# Tuning the distance to the site's neighbours of ZnO (rock salt) by share of Zn replaced by Y

For ZnO (rock salt) I looked for the share of Zn replaced by Y that gives a distance to the site's neighbours of 2.246 Å, accepting a deviation of up to 0.003 Å. The calculations were done with PBEsol in the unnamed plane-wave code. The settings open to me are 0, 3.7, 6.25 and 12.5 %. Nothing in between can be run.

At 6.25 % the result is 2.237 Å. The result lies below the target. To see which way the value moves, I made a second run at 0 %. It comes out at 2.132 Å. The change went the wrong way, so the next setting is 12.5 %, on the opposite side. It yields 2.245 Å. This value is acceptable, and I stopped the search.